Among 10 crystals that contain molybdenum, we look for one whose maximum zone-centre phonon frequency without LO shift is 287.47 cm⁻¹, give or take 20.00 cm⁻¹, using PBEsol in VASP to calculate one candidate after another. The mean atomic masses of all candidates are known from the start:

| candidate | mean atomic mass (u) |
|---|---|
| Al4CuMo (I4/mmm) | 45 |
| WMoN2 (P-3m1) | 77 |
| Al5RhMo2 (P4/mmm) | 54 |
| K3Mo2ClO7 (P6_3/mmc) | 35 |
| In2MoO6 (P-31m) | 47 |
| NbVMo2 (P4/mmm) | 84 |
| TiMoGe (P3m1) | 72 |
| TaNbMo2 (P2/m) | 116 |
| W2MoSi6 (Fmmm) | 70 |
| MoB4 (Immm) | 28 |

Within crystals that contain molybdenum, earlier results link a higher mean atomic mass to a lower maximum zone-centre phonon frequency without LO shift in most cases. That link steers the choice.

Calculated first, TaNbMo2 yields a maximum zone-centre phonon frequency without LO shift of 242.62 cm⁻¹.

The result lies below the target. We move to a crystal with a lower mean atomic mass, NbVMo2 (84 u), and get 284.27 cm⁻¹.

This is the crystal the search was looking for, found after two runs.